This search looks for the share of Cl replaced by I that gives Cr2Br3Cl3 (single layer) a band gap of 2.275 eV, within 0.030 eV. All runs use r2SCAN in GPAW. Runs can only be done at the following settings: 0, 33.3, 66.7 and 100 %.

The first run, at 100 %, gives 1.626 eV. With the first run at one end of the range and its value too low, the remaining choices all lie on one side. Running 33.3 % gives 1.990 eV.

The last step went the right way but not far enough, so we go further, to 0 %. It gives 2.277 eV. This is close enough to the target of 2.275 eV, which ends the search after three runs. An interpolation between the runs puts exactly 2.275 eV at roughly 0.2 %.